To find at which biaxial strain in the (001) plane the density of TeH2O4 (P2_12_12_1) comes to 4.099 g/cm³, within 0.004 g/cm³, we ran calculations with rev-vdW-DF2 in VASP. Calculations can be run only at the following settings: -2.25, -1.5, -0.75 and 0 %.

The first run, at −2.25 %, gives 4.140 g/cm³.

The value so far is too high. Since stretching a crystal usually lowers its density, the next run moves to −1.5 %, which gives 4.097 g/cm³.

That is within the accepted range of the target, so the search finishes here.

An interpolation between the runs gives about −1.535 % as the setting for exactly 4.099 g/cm³.